Task: among 12 crystals that contain bromine, locate one whose density lies within 0.10 g/cm³ of 3.96 g/cm³. Each candidate gets its own PBEsol calculation in VASP. For guidance we list the known mean atomic mass of each candidate:

| candidate | mean atomic mass (u) |
|---|---|
| Ag2IBr (Amm2) | 105.64 |
| TlBr (rock salt) | 142.14 |
| ZnH8Br2N4 (C2/m) | 19.29 |
| CsSrBr2Cl (Pm) | 83.16 |
| Na8Tl2Br2ClF7 (Pm) | 46.05 |
| Tl2PBr (P4/mmm) | 129.91 |
| CsCuBr3 (C222_1) | 87.23 |
| SrBrF (P4/nmm) | 62.17 |
| K2CrAgBr6 (Fm-3m) | 71.75 |
| Cu5AuBr6 (P3m1) | 82.84 |
| Cs2SnBr3Cl3 (R3m) | 81.18 |
| Ni2BrN (P3m1) | 52.82 |

Among crystals that contain bromine, a higher mean atomic mass mostly goes with a higher density, according to earlier results. The search uses this to pick candidates.

We start with TlBr and get 6.69 g/cm³. That is too high, so we move to a crystal with a lower mean atomic mass: CsSrBr2Cl, at 83.16 u. It gives 3.50 g/cm³. A straight line through the last two results puts the target at a mean atomic mass of about 91.66 u. Of the candidates left, CsCuBr3 comes nearest (87.23 u) and gives 4.90 g/cm³. The search ends with no match after three runs. Judging by the results and the guiding rule, the wanted mean atomic mass lies between 83.16 u and 87.23 u, but the untried candidates offer nothing there. The best result remains 3.50 g/cm³ for CsSrBr2Cl.